Sought: the thickness of a film with (001) faces at which the work function of TiSi2 (Fddd) reaches 3.844 eV, within 0.020 eV. This is answered by calculations with PBEsol in GPAW. Only the settings 4.3, 6.4, 8.5 and 10.6 Å can be used for runs.

First, 4.3 Å is tried, giving 4.061 eV. An extreme setting was used first and produced a result above the target. Only one side of the range is left to search. 6.4 Å gave 3.853 eV. This is close enough to the target. The search was completed in two runs.